You wanted to know which of the 16 crystals that contain calcium has a formation energy of -2.631 eV/atom, within 0.100 eV/atom. Since the formation energy has to be calculated for one candidate at a time, I ran them one after another with WC in SIESTA.

The table below lists the volume per atom of each candidate, taken from earlier calculations.

| candidate | volume per atom (Å³) |
|---|---|
| Ca2InN (Cmcm) | 21.45 |
| BaCa2PbS (P4/mmm) | 33.76 |
| CaCuS2 (P4/mmm) | 19.28 |
| Ca2TiPbO6 (Fm-3m) | 13.10 |
| SrCaPt3O8 (R3m) | 13.70 |
| CaZn5 (P6/mmm) | 16.69 |
| Ba2CaB2O6 (R-3m) | 13.52 |
| CaCuSe2 (P4/mmm) | 22.14 |
| Sr6CaLa7 (Pm) | 40.29 |
| CaCuO2 (P4/mmm) | 11.63 |
| CaNb2PbO6 (P4/mmm) | 12.95 |
| SrCaTi2O6 (P4mm) | 11.69 |
| CaLiSn (P-6m2) | 24.31 |
| CaZnS2 (Pmmn) | 19.20 |
| CaCuSO (Cmcm) | 14.86 |
| Ca2Mn3O8 (C2/m) | 11.38 |

In earlier results for crystals that contain calcium, the ones with a larger volume per atom mostly have a higher formation energy too, so I picked candidates with that in mind.

1. I started with Ca2TiPbO6, whose formation energy came out at -2.466 eV/atom.
2. To bring the value down, the next candidate needed a smaller volume per atom, so I took SrCaTi2O6 (11.69 Å³), which gave -3.347 eV/atom.
3. The value fell short, so I went on to CaNb2PbO6, whose volume per atom of 12.95 Å³ is larger. It came out at -2.623 eV/atom.

That matches -2.631 eV/atom, so this crystal is the one the search was after.